To find the pressure that brings the change in volume per atom of ZnNiCu2 (P4/mmm) to −2.53 % (within 0.10 %), I ran a series of PBEsol calculations in SIESTA 5.4.2. I can only run the calculations at 1.5, 3, 4.5 and 6 GPa, so the answer has to come from one of those settings.

At 6 GPa the first calculation gives −3.21 %. A run at one limit of the range gave a value that is too low. The search can only move inward from there. Next comes 3 GPa, with a result of −1.76 %. A straight line through the last two runs reaches the target at about 4.6 GPa. The nearest setting I can use is 4.5 GPa, which gives −2.54 %. Since this is within the tolerance, I ended the search here.

The table below lists all of these runs in the order I ran them.

```json
[
  {"pressure (GPa)": 6, "change in volume (%)": -3.21},
  {"pressure (GPa)": 3, "change in volume (%)": -1.76},
  {"pressure (GPa)": 4.5, "change in volume (%)": -2.54}
]
```